Question: which of the 9 elemental crystals reaches an elastic constant C44 of 17 GPa, within 3 GPa? It is answered by calculating one candidate at a time with AM05 in VASP.

For each candidate, earlier calculations provide the volume per atom:

| candidate | volume per atom (Å³) |
|---|---|
| Ga (fcc) | 17.558 |
| Sn (I4/mmm) | 26.109 |
| Rh (fcc) | 13.409 |
| Si (diamond) | 20.089 |
| Ge (diamond) | 23.232 |
| K (fcc) | 74.201 |
| Sn (fcc) | 26.358 |
| Ti (P6/mmm) | 16.422 |
| Ag (fcc) | 16.641 |

Since earlier results for elemental crystals mostly pair a larger volume per atom with a lower elastic constant C44, this trend directs the search.

The first candidate is Ti, with an elastic constant C44 of 57 GPa.

Since the value is too high, the search moves to a larger volume per atom. The choice is Sn (fcc) (26.358 Å³), which gives 19 GPa.

Here the crystal meets the target of 17 GPa, and no further candidates need checking.